At which biaxial strain in the (0001) plane does the band gap of GaIn3O6 (R3) reach 1.520 eV, within 0.010 eV? We answer this with PBE calculations in FLEUR MaX-R8.1. These calculations start from structures relaxed with PBEsol. Only the settings -2.4, -1.6, -0.8 and 0 % are available for runs.

The search begins at 0 %, with a result of 1.478 eV.

The first result, taken at an end of the range, was too low. This leaves only one direction open. Running with −0.8 % gives 1.551 eV.

Between the neighbouring settings −0.8 % and 0 % the result passes the target of 1.520 eV, yet neither falls within the tolerance. The closer one is −0.8 %, at 1.551 eV. By linear interpolation the target would be reached at about −0.46 %.